# Finding the biaxial strain in the (001) plane that gives PbTe (rock salt) a target density

We search for the biaxial strain in the (001) plane that brings the density of PbTe (rock salt) to 7.805 g/cm³ within 0.030 g/cm³, using r2SCAN in VASP. Runs are available at -1.5, 0, +1.5 and +3 % and at no other setting.

At 0 %, the first calculation yields 8.009 g/cm³. With the value too high, the study turns to the side that the physics favours, because stretching a crystal usually lowers its density. It runs +1.5 % and obtains 7.788 g/cm³. This is within the tolerance, so the search ends. Interpolating between the runs, we expect exactly 7.805 g/cm³ at about +1.38 %.